Calculations with PBEsol in VASP are used to find, among 15 crystals that contain palladium, a crystal with a product of resistivity and mean free path of 6.60 ×10⁻¹⁶ Ω m², within 0.30 ×10⁻¹⁶ Ω m². The candidates are treated one at a time. The following table lists the Fermi velocity of the candidates, taken from earlier calculations.

| candidate | structure | mean Fermi velocity (×10⁵ m/s) |
|---|---|---|
| PdRh | P4/mmm | 3.59 |
| Fe2PdPt | I4/mmm | 4.48 |
| CuPdSnSb | P3m1 | 9.14 |
| TaPd3 | I4/mmm | 5.33 |
| Pd3Sn | I4/mmm | 7.95 |
| InAuPd2 | P3m1 | 5.29 |
| LiIn2Pd | Heusler | 10.46 |
| LiAl2Pd | Heusler | 10.73 |
| AuPdSnBi | P3m1 | 9.14 |
| Cu3Pd | I4/mmm | 7.84 |
| AuPd3 | Pmm2 | 2.12 |
| PdPt2 | I4/mmm | 3.42 |
| MnCoNiPd | P4mm | 2.50 |
| InCuPd2 | I4/mmm | 10.22 |
| CoPd | P-3m1 | 3.90 |

Among crystals that contain palladium, a higher Fermi velocity has generally been found to accompany a larger product of resistivity and mean free path in earlier results. The selection of candidates is guided accordingly.

The search begins with InAuPd2, for which the calculation gives 10.82 ×10⁻¹⁶ Ω m². The result is above the target, which points to a crystal with a lower Fermi velocity. For AuPd3, with a Fermi velocity of 2.12 ×10⁵ m/s, the value obtained is 6.56 ×10⁻¹⁶ Ω m². As this value is within the tolerance of the target, the search is concluded, and this crystal is the one sought.